The search concerns AlP (wurtzite): which thickness of a film with (10-10) faces gives a minimum direct gap of 1.857 eV, within 0.003 eV? It is carried out with PBEsol+D3 in PySCF. Prior to these calculations, all structures had been relaxed with PBEsol. Calculations are possible at 6.7, 10, 13.4 and 16.7 Å and at no other setting.

At 10 Å, the first result is 1.883 eV. Too high. Since one run does not show which way to go, 13.4 Å is tried next and gives 1.859 eV. At 13.4 Å the result, 1.859 eV, meets the target. The search stops here.